## SrSnO3 (cubic perovskite): finding the right strain along [111] under uniaxial stress for a target mean nearest-neighbour distance

Here's the question. At what strain along [111] under uniaxial stress does the mean nearest-neighbour distance of SrSnO3 (cubic perovskite) reach 2.2106 Å, within 0.0010 Å? We answer it with TPSS calculations in VASP 6.6.1. We can't pick any setting we like. We can run at -2, -1, 0, +1 and +2 %, and only there.

We start at 0 %. That gives 2.2133 Å.

Right now we are too high. Here is the physics: stretching a crystal usually moves its atoms apart. That points to −1 %. The result is 2.2075 Å.

So the search ends without a match. The target is 2.2106 Å. It sits between −1 % and 0 %. There is no setting between those two. The best we have is 0 %, which gives 2.2133 Å. A linear estimate puts the target at about −0.5 %.